# Matching a desired net spin moment per atom among crystals that contain arsenic

Calculations with PBE+U in VASP, one candidate at a time, are used to find which of 12 crystals that contain arsenic has a net spin moment per atom of 2.8 μB, allowing 0.1 μB.

Each candidate's volume per atom has been calculated before, and those values are collected below.

| candidate | volume per atom (Å³) |
|---|---|
| KEuCr4As4 (P4/mmm) | 21.57 |
| RbMnAsO4 (Pnma) | 20.26 |
| NaFeAs2O7 (C2) | 12.85 |
| Gd2Rh12As7 (P-3) | 16.15 |
| Na3Gd3IrAs4 (P6_3mc) | 24.01 |
| VAsO5 (P2_1/c) | 13.88 |
| NiCuAs2O7 (P2_1) | 13.56 |
| Eu3AsBr3 (I4_132) | 35.84 |
| Mn2As3O10 (P2_1/m) | 14.00 |
| V2CdAs2O10 (Fdd2) | 12.45 |
| EuTl3Sb2As (P6_3/mmc) | 35.20 |
| Eu2AuAsP (Cmc2_1) | 26.52 |

The choice is guided by a trend seen in earlier results for crystals that contain arsenic: those with a larger volume per atom mostly have a larger net spin moment per atom as well.

The calculation begins with Mn2As3O10 and returns 0.6 μB. Being too low, the result points towards a larger volume per atom, so Eu2AuAsP is tried next. Its volume per atom is 26.52 Å³, and it yields 2.8 μB. With that, the target of 2.8 μB is met within the tolerance, and the search has found its crystal after two runs.